## Crystals that contain germanium with a specified formation energy

Which of the 9 crystals that contain germanium has a formation energy of -0.319 eV/atom, to within 0.030 eV/atom? Calculations with rev-vdW-DF2 in Quantum ESPRESSO answer this, taking one candidate at a time. Earlier calculations give the following values of volume per atom for the candidates.

```
candidate          volume per atom (Å³)
GeSnSe2 (Pmc2_1)                 25.377
Ge7SnTe3Se5 (Pm)                 25.804
GeSiC2 (Amm2)                    14.630
Sc2Ge2Te5 (R3m)                  28.821
Ti2Ge2SnC (P3m1)                 18.921
Ge3PbTeSe2S (Pm)                 25.424
Ge2Sb2S5 (P-3m1)                 22.361
Sc2Ge3Te6 (R3m)                  28.444
GaGe2BiSe5 (P3m1)                24.036
```

Among crystals that contain germanium, a larger volume per atom has in earlier results mostly gone with a lower formation energy. The choice of candidates follows this rule. The first candidate is Sc2Ge3Te6, with a formation energy of -0.594 eV/atom. The value is below the target, which calls for a smaller volume per atom. GeSnSe2, at 25.377 Å³, gives -0.354 eV/atom. Too low. Next: GaGe2BiSe5, with a smaller volume per atom (24.036 Å³). Result: -0.300 eV/atom. This is the crystal sought. The search is complete after three runs.